Screening crystals that contain zinc by band gap

Which of 10 crystals that contain zinc has a band gap of 2.31 eV, within 0.10 eV? The band gap is calculated for one candidate at a time with AM05 in Quantum ESPRESSO 7.5. The calculations start from structures that had already been relaxed with PBE.

The mean atomic mass of each candidate is already known:

| candidate | mean atomic mass (u) |
|---|---|
| Ti4ZnCd (Cmmm) | 61.54 |
| Zn4TeSe2S (Pm) | 72.39 |
| ZnHgTeSe (Pmm2) | 118.14 |
| Zn2AlAg (F-43m) | 66.40 |
| ZrTi2Zn2Sn2 (Fmmm) | 79.31 |
| Mg3ZnO4 (P4/mmm) | 25.29 |
| ZnSO4 (F-43m) | 26.91 |
| ZnCu (CsCl type) | 64.46 |
| V2Zn2O7 (C2/m) | 31.33 |
| HfZn4SnO8 (P2/m) | 49.05 |

Among crystals that contain zinc, a higher mean atomic mass has mostly gone with a smaller band gap in earlier results, and the search uses this.

ZrTi2Zn2Sn2 is calculated first and gives 0.00 eV. The last result is below the target, so V2Zn2O7 follows, whose mean atomic mass of 31.33 u is lower. It yields 2.24 eV. This crystal is the match, and the search concludes.